This record follows a search through 11 crystals of space group R3m for a volume per atom of 21.93 Å³, within 0.60 Å³. Each candidate is calculated in turn with SevenNet-l3i5, using SevenNet.

The table below gives the mean atomic mass of every candidate, which is known beforehand.

| candidate | mean atomic mass (u) |
|---|---|
| GeSnTeSe | 99 |
| CaZrNi2Sb2 | 82 |
| In5As4P | 90 |
| Ti2SiN | 34 |
| Ga2In3AsP4 | 68 |
| AlNiCuIr | 85 |
| CaZrPd2Sn2 | 97 |
| ZrTaSiC | 78 |
| Si2Ge3 | 55 |
| TiWC | 81 |
| AlCuO2 | 31 |

Among crystals of space group R3m, a higher mean atomic mass has mostly gone with a larger volume per atom in earlier results. We use this to pick the next candidate. Starting with Ti2SiN, we obtain 12.51 Å³. The value lies below the target. The next candidate, Ga2In3AsP4, has a higher mean atomic mass of 68 u and yields 24.81 Å³. A straight line through the two latest results meets the target at a mean atomic mass of about 60 u, so the next candidate is Si2Ge3, at 55 u. It yields 22.26 Å³. This crystal is the one the search was for. It took three runs to find it.